Task: find the share of Ce replaced by La at which the lattice parameter a of Ce (fcc) reaches 4.5841 Å, within 0.0200 Å. Each trial is a PBEsol calculation in the unnamed plane-wave code. Runs can only be set up at the following settings: 0, 12.5, 75 and 100 %.

The search begins at 100 %, which gives 5.1202 Å. Since the starting setting was an extreme one and its result came out too high, the search can only move in one direction. Trying 75 % gives 4.9800 Å. The last two runs, joined by a straight line, point to about 4 %. At 0 %, the nearest setting available, the result is 4.5753 Å. Since this is within the tolerance, no further runs are needed. In total the search took three runs.